This memo describes a search for the biaxial strain in the (0001) plane at which MoS2 (P6_3/mmc) has an in-plane stress of 2.48 GPa, within 0.60 GPa. Each run is a calculation with PBE+D3(BJ) in GPAW. The available settings are limited to -2, -1, +1 and +2 %, and no runs are possible between or beyond them.

The first run, at -2 %, gives -6.06 GPa.

With the result too low, the choice of the next setting follows from the fact that more stretching needs more tensile stress. Running -1 % gives -2.92 GPa.

A straight line through the last two runs reaches the target at about +0.7 %. The nearest available setting is +1 %, which gives 2.72 GPa.

That is within the accepted range of the target, so the search finishes here.